Adjusting biaxial strain in the (010) plane to reach a set in-plane stress for TiNbV2O8 (C2/m)

Objective: an in-plane stress of 2.5 GPa ± 0.3 GPa for TiNbV2O8 (C2/m), reached by adjusting the biaxial strain in the (010) plane. Method: PET-OMat-S, run in UPET. Runs can only be made at the following settings: -1, -0.5, +0.5 and +1 %.

A first run at -1 % gives a value of -2.7 GPa.
The result so far is too low, and more stretching needs more tensile stress. On that basis the search continues with -0.5 %, which returns -1.4 GPa.
The last two runs, joined by a straight line, point to roughly +1.00 %. Run at +1 %: 2.7 GPa.
This is within tolerance of the target, and the search ends.